### Screening of crystals that contain sulfur for a target maximum zone-centre phonon frequency without LO shift

The question addressed is which of 15 crystals that contain sulfur has a maximum zone-centre phonon frequency without LO shift of 390.45 cm⁻¹, within 10.00 cm⁻¹. The maximum zone-centre phonon frequency without LO shift is calculated one candidate at a time with PET-MAD-S 1.6+D3(BJ) in UPET 0.3.1. The following table lists the mean nearest-neighbour distance of the candidates, taken from earlier calculations.

\begin{tabular}{lrr}
\hline
candidate & structure & mean nearest-neighbour distance (Å) \\
\hline
Cd4HgS5 & Imm2 & 2.5343 \\
Zn2Hg2SeS3 & R3m & 2.4257 \\
Sb2Te2S & P3m1 & 2.9127 \\
W2SnSe2S4 & Cm & 2.4611 \\
KGaTeS & R3m & 2.4829 \\
Be2Cd2SeS3 & Pmm2 & 2.2951 \\
GeSnSe3S & Pm & 2.5723 \\
W4TeS7 & Cm & 2.4292 \\
Sn2Se3S & C2/m & 2.6374 \\
Mg2Cd2SeS3 & Pmm2 & 2.4915 \\
Al8Te3Se3S2 & Pm & 2.4415 \\
Sb6Te4Se4S & Cm & 2.8591 \\
Bi4Te3S3 & Cm & 2.9158 \\
GaCuTeS & R3m & 2.3401 \\
WSeS & P-6m2 & 2.4683 \\
\hline
\end{tabular}

Among crystals that contain sulfur, a larger mean nearest-neighbour distance has mostly been found together with a lower maximum zone-centre phonon frequency without LO shift in earlier results. The choice of the next candidate is guided by this.

A first calculation was made for Cd4HgS5, giving 291.79 cm⁻¹. To bring the result up, a candidate with a smaller mean nearest-neighbour distance is needed. The next calculation is for GaCuTeS, with a mean nearest-neighbour distance of 2.3401 Å, and gives 386.91 cm⁻¹. Since this crystal meets the target, it is taken as the result of the search, which required two runs.